We look for the biaxial strain in the (001) plane at which GeO2 (rutile) has a density of 6.278 g/cm³, within 0.009 g/cm³. All runs use r2SCAN in GPAW. At present, runs can be done only at -1, -0.5, 0, +0.5 and +1 %.

The first result, at +1 %, is 6.112 g/cm³. So far the result is too low, and stretching a crystal usually lowers its density. The search therefore moves to +0.5 %, giving 6.155 g/cm³. By a straight line through the last two points, the target lies near -0.93 %. At -1 %, the closest available, the result is 6.284 g/cm³. The result meets the target of 6.278 g/cm³ within tolerance, and the search is complete.